We look for the biaxial strain in the (001) plane at which CaF2 (fluorite) has a band gap of 7.02 eV, within 0.02 eV, and run PBE calculations in CP2K to find it. Runs exist only at the following settings: -1, 0, +1 and +2 %.

The search begins at +2 %, which gives 6.74 eV. A value that is too low at the outermost setting leaves only one direction open. The search therefore tries +1 % next and obtains 6.89 eV. A linear estimate from the last two runs puts the target near +0.1 %. We run at 0 %, the closest setting available, and obtain 7.03 eV. This lies within the tolerance, so the search stops.